## Tuning the volume per atom of ZnGeAs2 (I-42d) through the strain along [001] under uniaxial stress

The question was which strain along [001] under uniaxial stress brings the volume per atom of ZnGeAs2 (I-42d) to 22.44 Å³, give or take 0.01 Å³. I answered it with PBE+D3(BJ) runs in GPAW 26.7.0. Keep in mind that the settings are limited to -3, -2, -1 and 0 %.

The first run, at 0 %, gave 22.59 Å³. So far the value is too high. Since stretching a crystal usually gives it more volume, the next setting should be -2 %. It gives 22.44 Å³. This lies within the tolerance of the target. The search took two runs.